# Adjusting the biaxial strain in the (001) plane to reach a set mean nearest-neighbour distance in Ta (bcc)

Using r2SCAN in the unnamed plane-wave code, we determined the biaxial strain in the (001) plane required for the mean nearest-neighbour distance of Ta (bcc) to equal 2.8702 Å within 0.0006 Å. Runs are available at -0.5, 0, +0.5 and +1 % and at no other settings.

At 0 %, the initial run gave a value of 2.8618 Å. It is known that stretching a crystal usually moves its atoms apart. With the current value too low, the search moved to +0.5 %, where the result was 2.8661 Å.

A linear estimate based on the last two runs places the target near +0.98 %. We therefore calculated at +1 %, the closest available setting, and obtained 2.8706 Å. With this value inside the tolerance, the search was concluded.